This search looks for the share of P replaced by Bi that gives SrSbP (P4/nmm) a lattice parameter a of 4.728 Å, within 0.020 Å. All runs use MACE-MPA-0 in MACE. Only a fixed set of settings is available for runs, namely 0, 25, 50, 75 and 100 %.

The first run, at 25 %, gives 4.529 Å. That falls short of the target. To see which way to go we need a second run, at 0 %, and it gives 4.438 Å. The last two runs, joined by a straight line, point to about 80 %. So we take 75 %, the closest available setting, which gives 4.678 Å. Drawing a straight line through the last two results puts the target near 91 %. We run the closest setting, 100 %, and get 4.741 Å. That lands within the tolerance, so we are done after four runs.